## Finding the biaxial strain in the (001) plane that gives HfTiW2Si4 (Pmm2) the wanted density

The goal is a density of 9.856 g/cm³ for HfTiW2Si4 (Pmm2), with a tolerance of 0.020 g/cm³, and the setting we vary is the biaxial strain in the (001) plane. Each run is an LDA calculation in VASP 6.6.1. We can only run the calculation at a fixed set of settings, namely -1.2, 0, +1.2 and +2.4 %.

At 0 %, the first calculation comes out at 9.759 g/cm³. The value so far is too low. We know that stretching a crystal usually lowers its density, so the next setting should lie on the side that corrects this. That points to −1.2 %, which gives 9.865 g/cm³. So the result falls within the tolerance, and the search is finished after two runs.